Here 9 crystals that contain magnesium are checked one at a time for a Debye temperature of 356 K, to within 8 K, using CHGNet 0.3.0 in the chgnet package.

From earlier calculations, we already know the volume per atom of every candidate. The table lists them.

```
candidate           volume per atom (Å³)
MgCr2O4 (spinel)                   10.92
NaLiMg2V2O8 (Amm2)                 11.93
MgCo2O3 (P3m1)                     12.27
MgCdO2 (P4/mmm)                    11.99
MgFe2O4 (spinel)                   11.15
MgCdCo4O6 (Cm)                     12.97
MgBe2As2 (P-3m1)                   16.21
MgCd2CoO4 (R3m)                    14.54
MgZn2O3 (P3m1)                     12.37
```

We can use a trend seen before in crystals that contain magnesium: a larger volume per atom mostly comes with a lower Debye temperature. It points to the next candidate.

The search opens with MgCd2CoO4, whose Debye temperature is 282 K. That is below the target. A crystal with a smaller volume per atom should help, so MgCdCo4O6 (12.97 Å³) is next, giving 293 K. That is too low, so next is a crystal with a smaller volume per atom. This is NaLiMg2V2O8, at 11.93 Å³, and it gives 416 K. The linear estimate is a volume per atom of about 12.44 Å³. MgZn2O3, whose volume per atom is 12.37 Å³, comes nearest and gives 376 K. After four runs, nothing fits. Judging from the results and the search rule, the volume per atom we need should lie between 12.37 Å³ and 12.97 Å³, and no candidate left to try has a value there. Nearest was MgZn2O3, with 376 K.